For Mg2ZnC3N6 (C2/m), find the pressure that gives a minimum direct gap of 4.97 eV, within 0.02 eV. Method HSEsol, program unnamed. Only 0, 4, 8 and 16 GPa are available as settings.

Start at 0 GPa, giving 4.61 eV. Since the first run already sat at an end of the range and came out too low, the search can only move the other way. 8 GPa gives 4.72 eV.

The step went the right way but not far enough. 16 GPa gives 4.96 eV. The target of 4.97 eV is met within tolerance, so the search stops here.